Which of these 12 crystals of space group P3m1 has an isotopically pure lattice thermal conductivity at 300 K of 40 W/(m K), within 7 W/(m K)? We'll check them one by one, using PBEsol in VASP.

Each candidate has a known Debye temperature from earlier calculations. They are listed below.

| candidate | elastic Debye temperature (K) |
|---|---|
| MgCdHgTe3 | 155 |
| Si11Ge | 579 |
| SrMg2AsP | 393 |
| Al3SbAsP | 368 |
| Al3Ga3AsP5 | 440 |
| In3SbAsP | 227 |
| MgZnO2 | 468 |
| B3SbAsP | 643 |
| Al2GaInSb4 | 241 |
| AlBPN | 904 |
| MgHgSe2 | 172 |
| Ga3SbAsP | 311 |

In crystals of space group P3m1, earlier results link the two. A higher Debye temperature mostly means a higher isotopically pure lattice thermal conductivity at 300 K. We let that steer the choice. First candidate: In3SbAsP. Result: 9 W/(m K). Too low. So next we want a higher Debye temperature. That's Ga3SbAsP, at 311 K. It gives 19 W/(m K). Draw a straight line through the last two results. Target at a Debye temperature of about 487 K. So we take MgZnO2, whose Debye temperature is 468 K. That gives 45 W/(m K). So this is the crystal we were looking for.